Among 10 crystals that contain zinc, one with a Young's modulus of 39.0 GPa (tolerance 4.0 GPa) is sought. Each candidate is calculated in turn at the MACE-MPA-0+D3(BJ) level in MACE.

Values of mean nearest-neighbour distance for each candidate, from earlier calculations, are listed below.

| candidate | structure | mean nearest-neighbour distance (Å) |
|---|---|---|
| ZnBe3TeSe2S | Cm | 2.23 |
| ZnBe3Se3S | R3m | 2.20 |
| Na2ZnSnO4 | P-1 | 2.17 |
| ZnSnSbP | I2_12_12_1 | 2.49 |
| Zn2AlGa2InO8 | C2/m | 1.98 |
| Na2ZnSiO4 | C222_1 | 1.84 |
| ZnBe3Te3S | R3m | 2.30 |
| Zn2Cd2TeSe3 | Fmm2 | 2.54 |
| HgZnTe2 | R3m | 2.70 |
| ZnCdGeO4 | Pmma | 1.96 |

In earlier results for crystals that contain zinc, mean nearest-neighbour distance and Young's modulus mostly change in opposite directions. Candidates are chosen accordingly. ZnBe3Te3S is calculated first and gives 85.6 GPa. Since the value is above the target, Zn2Cd2TeSe3 is chosen next for its larger mean nearest-neighbour distance of 2.54 Å. It yields 45.5 GPa. The result exceeds the target. The next candidate has a larger mean nearest-neighbour distance: HgZnTe2 (2.70 Å), which gives 41.7 GPa. This is the required crystal. The search is complete after three runs.